Calculations with PBE in CP2K 2026.2 were run for ScTaSi2O8 (I-4m2) to find the strain along [001] under uniaxial stress giving a volume per atom of 10.638 Å³, within 0.008 Å³. Runs were limited to -2, -1, 0, +1 and +2 %, and the answer was sought among these settings only.

Starting at 0 %, the calculation returned 10.559 Å³. The value at that point was too low. Since stretching a crystal usually gives it more volume, the next run used +2 %, which gave 10.638 Å³. With this result inside the tolerance, the search was complete after two runs.